Looking through crystals of four elements for a given mean nearest-neighbour distance

We have 12 crystals of four elements and want one whose mean nearest-neighbour distance is 2.3441 Å, plus or minus 0.0400 Å. One candidate at a time, we calculate it with PBE in VASP. For each candidate the mean atomic mass is already available, as listed below.

```
candidate   structure  mean atomic mass (u)
Rb3K3Ag2O2       P4mm                    62
Sc2AlInN4        C2/m                    36
Ni4SiGeO8       F-43m                    33
CaNiSi2O6        C2/c                    25
ScAl2Ga3N6         Cm                    33
CuAuPtSn        F-43m                   144
Nb4WCN4           R3m                    62
Al4CuPtIr2         Pm                    94
Sr2HfPbO6       Fm-3m                    66
ZnNiCuPd        F-43m                    74
Hf2SiGeTe8       Pmmm                   123
LuNbPb2O6      P4/mmm                    78
```

Earlier results for crystals of four elements show that those with a higher mean atomic mass mostly have a larger mean nearest-neighbour distance. That gives us a way to choose the next candidate. We start with Nb4WCN4, and its mean nearest-neighbour distance comes out at 2.1805 Å. The value is below the target, so we move to LuNbPb2O6, with its higher mean atomic mass of 78 u. It gives 2.1995 Å. We're under the target, so the next candidate should have a higher mean atomic mass. Al4CuPtIr2 has 94 u, and it comes out at 2.5852 Å. We've now done three runs, and it's worth stepping back. The pattern in the results, together with the search rule, points to a mean atomic mass between 78 u and 94 u. When we check the candidates we haven't run yet, none of them has a value there. So we stop here without a match, and the closest result remains 2.1995 Å for LuNbPb2O6.